### A search among crystals of four elements for a given effective electron mass

The search covers 12 crystals of four elements, with a target effective electron mass of 0.522 mₑ and a tolerance of 0.030 mₑ. The effective electron mass of one candidate at a time is calculated with r2SCAN in VASP.

Previously calculated values of minimum direct gap are as follows.

| candidate | minimum direct gap (eV) |
|---|---|
| Sc2AlGaSe6 (Cm) | 0.8 |
| ScInAg2S4 (P2/m) | 1.8 |
| B3AsPN (P3m1) | 0.4 |
| MgSc2N2F2 (F-43m) | 2.7 |
| Mg3Zn3Cd2O8 (Cm) | 1.0 |
| ScAl2BiO6 (R3) | 3.5 |
| Cs4SnPb3Br12 (Im-3m) | 1.6 |
| BaMgCl2F2 (Cm) | 5.7 |
| HfTi2Pb3O9 (P-3m1) | 2.6 |
| Sr2Hf2TeO5 (I422) | 2.2 |
| HfTi2SnO8 (P2) | 3.5 |
| ScAlGa2N4 (Cmmm) | 1.0 |

Earlier results for crystals of four elements show that a larger minimum direct gap mostly comes with a larger effective electron mass. This trend guides the choice of candidates.

1. First, Cs4SnPb3Br12 is calculated. Its effective electron mass is 0.208 mₑ.
2. This is below the target, so the next candidate has a larger minimum direct gap: MgSc2N2F2, with a minimum direct gap of 2.7 eV. It gives 0.517 mₑ.

This crystal therefore meets the criterion, and the search stops after two runs.